### The thickness of a film with (010) faces that gives TaW2 (Fmmm) a chosen density of states near the Fermi level

The task is to find a thickness of a film with (010) faces for TaW2 (Fmmm). At that thickness of a film with (010) faces, the density of states near the Fermi level should be 0.72 states/eV per atom, within 0.02 states/eV per atom. Calculations with PBE in SIESTA 5.4.2 answer this. The settings at which a calculation may be performed are restricted to 4.6, 6.9, 9.2 and 11.5 Å.

Start at 6.9 Å. The result is 0.92 states/eV per atom. Too high so far. One point cannot show the trend. The next run is at 11.5 Å, and it gives 0.66 states/eV per atom. Between 6.9 Å and 11.5 Å the value crosses the target. A run at 9.2 Å is made inside that range. It yields 0.71 states/eV per atom. This is within the tolerance. The search ends here.

The next table gathers the runs. Each row is one run, in the order it was made.

| thickness (Å) | DOS within 0.2 eV of the Fermi level (states/eV per atom) |
|---|---|
| 6.9 | 0.92 |
| 11.5 | 0.66 |
| 9.2 | 0.71 |